At which biaxial strain in the (010) plane does the density of In5Ag4Au3 (Cm) come to 11.503 g/cm³, within 0.010 g/cm³? This is answered by PBEsol calculations carried out in VASP 6.6.1. The settings available for runs are limited to -2.25, -1.5, -0.75 and 0 %.

At 0 %, a value of 11.240 g/cm³ is obtained.

It is known that stretching a crystal usually lowers its density. With the current value too low, −0.75 % was therefore chosen next, and 11.326 g/cm³ was obtained.

The linear estimate based on the last two runs is −2.29 %. Taking the nearest available setting, −2.25 %, yields 11.509 g/cm³.

Since the target is reached within the tolerance, the search is complete.